**Picking out a crystal of wanted mean nearest-neighbour distance from crystals of four elements**

The goal is a mean nearest-neighbour distance of 2.4944 Å, within 0.0300 Å, among 12 crystals of four elements. Each candidate is calculated in turn, using PBE in VASP 6.6.1. Known values of mean atomic mass for all candidates:

| candidate | mean atomic mass (u) |
|---|---|
| Co3MoSi3Ge (R3) | 53.7 |
| AlAgPt2W12 (P2/m) | 170.7 |
| TiTaSiC3 (C222) | 48.8 |
| LiCNO (R3m) | 12.2 |
| LuYBiP (R3m) | 126.0 |
| In2CuSbS2 (I-4m2) | 79.8 |
| Co2NiCu4Pt (P4mm) | 78.2 |
| Mo6PbSe4S4 (P-1) | 81.8 |
| BaHfMoO6 (F-43m) | 56.4 |
| CaHClO (P6_3mc) | 23.1 |
| AlInSi2O7 (C2/m) | 28.2 |
| Zr2TiPb3O9 (Cm) | 66.4 |

Among crystals of four elements, a higher mean atomic mass has mostly gone with a larger mean nearest-neighbour distance in earlier results, and the search uses this as a guide. For Co3MoSi3Ge, the first candidate, the result is 2.3433 Å. Below target, so we choose a higher mean atomic mass. Zr2TiPb3O9 (66.4 u) gives 2.0813 Å. With Zr2TiPb3O9, the value moved away from the target despite the rule of thumb. Since mean atomic mass does not settle it alone, the search continues. With the result too low, we turn to LuYBiP, which has a higher mean atomic mass (126.0 u). Result: 2.8881 Å. The linear estimate from the last two results is a mean atomic mass of about 96.9 u. Mo6PbSe4S4, with 81.8 u, is nearest among those left and gives 2.4876 Å. That matches the target of 2.4944 Å, and the search among crystals stops here.